To find the pressure at which LaInPdO4 (I4mm) has a lattice parameter c of 11.479 Å (within 0.030 Å), I ran a series of PBE calculations with Quantum ESPRESSO 7.5. The choice is restricted to 0, 4, 8 and 16 GPa, since those are the only settings at which runs can be made.

A first calculation at 0 GPa comes out at 12.142 Å. Because pressure usually shortens the lattice parameters, a result that is too high points toward 4 GPa. Running that setting gives 11.942 Å. A linear estimate from the last two results points to roughly 13.3 GPa. Running at 16 GPa, the nearest setting to that, gives 11.486 Å. The result is within the tolerance, which ends the search after three runs.